Which of 10 crystals of space group P6_3/mmc reaches a minimum direct gap of 2.433 eV, within 0.070 eV? To answer this, the minimum direct gap is calculated with PBE0 in VASP 6.6.1, one candidate after another. The geometries were not relaxed anew here, but taken from an earlier relaxation with r2SCAN.

The search can draw on the mean atomic mass, known for every candidate and set out in the table below.

| candidate | mean atomic mass (u) |
|---|---|
| AlCuS2 | 38.66 |
| YInCd2O5 | 56.50 |
| AlAgS2 | 49.74 |
| LiAlS2 | 24.51 |
| BaPdS3 | 67.99 |
| ScInCd2O5 | 51.62 |
| Mg2ZnO3 | 27.00 |
| AlInCd2O5 | 49.62 |
| AlAuS2 | 72.02 |
| BaPtS3 | 85.72 |

Earlier results for crystals of space group P6_3/mmc show that those with a higher mean atomic mass mostly have a smaller minimum direct gap, and this trend guides the choice of candidates.

For the first candidate, Mg2ZnO3, the result is 5.057 eV.

Because the value exceeds the target, BaPtS3 is tried next, since its mean atomic mass of 85.72 u is higher. It returns 2.503 eV.

This is accordingly the crystal that the search set out to find.